The task here is to find the pressure at which WMoO6 (Cmmm) has a lattice parameter a of 7.240 Å, allowing 0.010 Å either way. The calculations use PET-OMat-S in UPET 0.3.1. For this question, I am limited to 0, 5, 10 and 15 GPa.

At 10 GPa the calculation gives 7.306 Å. My result is too high at this point. Since pressure usually shortens the lattice parameters, the next setting should be 15 GPa. It gives 7.239 Å. That meets the tolerance, and the search is complete. An interpolation between the runs suggests that exactly 7.240 Å corresponds to about 14.93 GPa.